The target for GaInSeS (P3m1) is a density of 4.65 g/cm³, within 0.01 g/cm³. The setting to find is the biaxial strain in the (0001) plane, and PBE+D3(BJ) calculations in VASP are used for it. Calculations can be done at 0, +1.5, +3 and +4.5 % and at no other setting.

We start at 0 % and get 4.84 g/cm³. We are too high at the moment. Since stretching a crystal usually lowers its density, +3 % is the sensible next step. It comes out at 4.65 g/cm³. Good enough. The search is finished.